Using VASP with PBE, we go through 12 crystals of space group P1, one at a time, to find an effective electron mass of 1.244 mₑ within 0.040 mₑ. From earlier calculations we already know the band gap of each candidate:

| candidate | band gap (eV) |
|---|---|
| Zr2Zn4SiGeN8 | 2.244 |
| Al5In3O12 | 2.669 |
| AlInSiGeO7 | 2.795 |
| Li3TaTe4O12 | 3.053 |
| Mg4SiGe2SnN8 | 2.426 |
| GaInSiGeO7 | 2.534 |
| Zr2N2O | 1.947 |
| Te7Se2 | 0.312 |
| Ga2Se2S | 1.084 |
| Zn3Cd2HgS6 | 1.133 |
| Na7AgB4O10 | 2.677 |
| ZrHfSi2N4O2 | 2.949 |

Among crystals of space group P1, a larger band gap has mostly gone with a larger effective electron mass in earlier results, which helps us decide what to try.

1. We start with Zn3Cd2HgS6, whose effective electron mass comes out as 0.127 mₑ.
2. The value falls short, so we look for a larger band gap. Li3TaTe4O12 has 3.053 eV and gives 1.528 mₑ.
3. Drawing a straight line through the two latest results suggests a band gap of about 2.664 eV. The closest remaining candidate is Al5In3O12 (2.669 eV), which gives 0.288 mₑ.
4. A straight line through the last two results puts the target at a band gap of about 2.965 eV. Of the crystals left, ZrHfSi2N4O2 comes nearest, at 2.949 eV, and gives 1.229 mₑ.

This is close enough, so the search ends with this crystal after four runs.